Target: a change in volume per atom of -6.838 % for YCuSO (Pmm2), to within 0.800 %, by varying the pressure. Calculations were done with MACE-MPA-0 in MACE. Only 5, 10, 15 and 20 GPa can be used as settings for the runs.

The run at 5 GPa comes out at -5.161 %. Starting from an extreme setting gave a value above the target. That leaves only the settings on one side, and 15 GPa comes next, at -12.566 %. Between 5 GPa and 15 GPa the target must be crossed, so 10 GPa comes next. It gives -9.345 %. No setting meets the tolerance. The target of -6.838 % lies between the results for the neighbouring settings 5 GPa and 10 GPa, but neither is close enough. The closer is 5 GPa, at -5.161 %. A straight line between the two results reaches the target at about 7.0 GPa.